Selecting from crystals that contain manganese by formation energy

Runs with PBEsol in VASP are used to find a crystal with a formation energy of 0.2048 eV/atom, within 0.0300 eV/atom. There are 11 crystals that contain manganese to choose from, and they are calculated one at a time.

The mean nearest-neighbour distance of each candidate is known from earlier calculations. The table lists these values.

| candidate | mean nearest-neighbour distance (Å) |
|---|---|
| MnInFeCo (F-43m) | 2.563 |
| MnFeAs (P4/nmm) | 2.361 |
| Mn5PbS6 (P3m1) | 2.386 |
| MnFe2Co3Ni6 (Pmm2) | 2.445 |
| Mg3Mn2CdO6 (Cm) | 2.005 |
| Mn2CoNiSi2 (P-6m2) | 2.325 |
| Mn3Ni7PdPt (Pmmm) | 2.489 |
| MnNi3Pt4 (P4mm) | 2.572 |
| Mn2NiAuSb2 (P-62m) | 2.630 |
| Mn2AgAuAs2 (P-4m2) | 2.539 |
| MnFePd6 (P4/mmm) | 2.699 |

The choice of candidates is guided by earlier results. For crystals that contain manganese, those with a larger mean nearest-neighbour distance mostly have a higher formation energy.

1. Mn2CoNiSi2 is calculated first. It gives -0.4862 eV/atom.
2. This result is too low. A crystal with a larger mean nearest-neighbour distance is therefore next. This is Mn2AgAuAs2, with a mean nearest-neighbour distance of 2.539 Å. It gives 0.1304 eV/atom.
3. The last two results define a straight line. It reaches the target at a mean nearest-neighbour distance of about 2.565 Å. MnInFeCo is nearest among those left, at 2.563 Å, and it gives 0.1926 eV/atom.

The tolerance is met. The search ends after three runs.